Our question is which of 13 crystals of space group I-4m2 that contain arsenic has an elastic constant C11 of 112.4 GPa, allowing a tolerance of 2.0 GPa. We calculate the elastic constant C11 with r2SCAN in VASP 6.6.1, one candidate after another. For each candidate we also know the mean nearest-neighbour distance from previous calculations. These values are collected in the following table.

```
candidate    mean nearest-neighbour distance (Å)
Al3SbAs2                                    2.51
Al4GaSb2As3                                 2.53
Ga3As2P                                     2.41
In2CuAsSe2                                  2.53
In3SbAs2                                    2.69
In2BAsP2                                    2.35
In2AgAsSe2                                  2.63
AlIn2AsP2                                   2.49
In3As2P                                     2.61
Ga3SbAs2                                    2.50
Al4GaAs3P2                                  2.41
AlIn2As3                                    2.56
Al3As2P                                     2.42
```

Earlier work on crystals of space group I-4m2 that contain arsenic shows a trend that helps here, since a larger mean nearest-neighbour distance tends to come with a lower elastic constant C11. Following this trend, we can pick the next candidate more sensibly.

Our first choice is Ga3SbAs2. Its elastic constant C11 turns out to be 125.9 GPa. Since the result is too high, the next candidate should have a larger mean nearest-neighbour distance. AlIn2As3, at 2.56 Å, gives 116.8 GPa. From a linear estimate based on the last two results, the target lies at a mean nearest-neighbour distance of about 2.59 Å. Among those left, In3As2P is nearest (2.61 Å) and gives 109.0 GPa. This is where the search finishes, and it finishes without finding the crystal we wanted. From what we have learned so far, and following the rule behind the search, its mean nearest-neighbour distance ought to fall between 2.56 Å and 2.61 Å. None of the remaining candidates has a mean nearest-neighbour distance in that interval, so no further runs are needed. For reference, the best result came from In3As2P, at 109.0 GPa.